This section follows a search through 12 films with (10-10) faces for a surface energy of 0.60 J/m², with a tolerance of 0.09 J/m², where each candidate was calculated in turn with PBE in VASP 6.6.1.

For each candidate, the mean nearest-neighbour distance is already known from previous calculations and is shown below.

\begin{tabular}{lrrr}
\hline
candidate & crystal structure & film & mean nearest-neighbour distance (Å) \\
\hline
Pd(10-10) & hcp & 19.2 Å & 2.74 \\
Mg3Te2Se(10-10) & P6\_3mc & 7.8 Å & 2.65 \\
Lu(10-10) & hcp & 9.1 Å & 3.33 \\
HfN(10-10) & NiAs type & 10.9 Å & 2.23 \\
Ni2Ge3(10-10) & P-3m1 & 3.5 Å & 2.34 \\
InP(10-10) & NiAs type & 13.4 Å & 2.76 \\
InCuO2(10-10) & R-3m & 4.8 Å & 1.89 \\
CdSn2Te3(10-10) & P-3m1 & 3.9 Å & 2.88 \\
ScAlN2(10-10) & R-3m & 4.4 Å & 1.94 \\
Ru(10-10) & hcp & 9.4 Å & 2.62 \\
CoAg(10-10) & R-3m & 3.9 Å & 2.50 \\
Ti4Al2CN(10-10) & P-3m1 & 10.5 Å & 2.24 \\
\hline
\end{tabular}

Earlier results for films with (10-10) faces show that those with a larger mean nearest-neighbour distance mostly have a lower surface energy, and this guided the choice of candidates. The first calculation, for ScAlN2(10-10), gives a surface energy of 2.53 J/m². Since the result lies above the target, the next candidate has a larger mean nearest-neighbour distance. It is InP(10-10), at 2.76 Å, and it gives 0.57 J/m². This is the crystal the search was looking for, so no further candidates were examined.